For ScGaCu2O4 (P-3m1), we need the pressure at which its volume per atom comes to 12.08 Å³ within 0.04 Å³. We find it with PBE runs in GPAW. Any run has to use one of 0, 3, 6 and 12 GPa.

The first run, at 0 GPa, gives 12.32 Å³. Next comes 6 GPa, chosen because pressure lowers the volume per atom and the value so far is too high. This run gives 11.83 Å³.

Drawing a straight line through the last two points puts the target near 2.9 GPa. We run the closest available setting, 3 GPa, and get 12.06 Å³. That is close enough to the target of 12.08 Å³, and the search stops here.